Calculations with GLLB-SC in GPAW are used to find the strain along [100] under uniaxial stress at which the effective electron mass of OsSb2 (Pnnm) equals 0.698 mₑ within 0.003 mₑ. The calculations start from structures already relaxed with r2SCAN. The choice is limited to -2, -1, 0, +1 and +2 %, since calculations are possible at these settings and at no others.

At 0 %, the first calculation gives 0.641 mₑ. That lies below the target. To find the direction, a second run is made at +1 %, and it gives 0.614 mₑ.

The last two runs, joined by a straight line, point to about −2.1 %. At −2 %, the nearest available setting, the result is 0.696 mₑ. Since the result is within the tolerance, the search ends.